Screening crystals of four elements for a target heat capacity at 300 K

Which of 11 crystals of four elements has a heat capacity at 300 K of 24.4 J/(K·mol of atoms), to within 0.3 J/(K·mol of atoms)? To answer this, the heat capacity at 300 K is calculated candidate by candidate with PBEsol, using Quantum ESPRESSO. To guide the search, we use the mean atomic mass, which is known for each candidate and is shown below.

```
candidate            mean atomic mass (u)
Sr6SnPbO2 (Fm-3m)                      88
K2MgZnF6 (Fm-3m)                       28
BaSrMg4Sb4 (C2/m)                      81
Li4Al4SiGe3 (P-43m)                    32
AlBSbN (R3m)                           43
SrCa2SbN (P4/mmm)                      61
ScInSi2O7 (C2)                         30
CaCdC2O6 (R-3)                         27
K2Li2SeS (Imma)                        34
Na2LiRh3O6 (C2/m)                      38
CaZnC2O6 (R-3)                         23
```

Since earlier results for crystals of four elements show a higher heat capacity at 300 K mostly accompanying a higher mean atomic mass, this relation serves as a guide in the search. The calculation for K2MgZnF6, the first candidate, yields 22.6 J/(K·mol of atoms). To raise the value toward the target, a crystal with a higher mean atomic mass is chosen next: Na2LiRh3O6, at 38 u, which gives 20.0 J/(K·mol of atoms). The result for Na2LiRh3O6 moved away from the target, contrary to the rule of thumb, so the mean atomic mass is evidently not the only factor. The search continues nonetheless. Since the result lies below the target, we turn to a crystal with a higher mean atomic mass, namely SrCa2SbN at 61 u. It gives 23.4 J/(K·mol of atoms). This is too low, so the next candidate should have a higher mean atomic mass. We choose BaSrMg4Sb4, whose mean atomic mass is 81 u, and obtain 24.2 J/(K·mol of atoms). With this value inside the tolerance, the crystal sought has been found, and the search ends after four runs.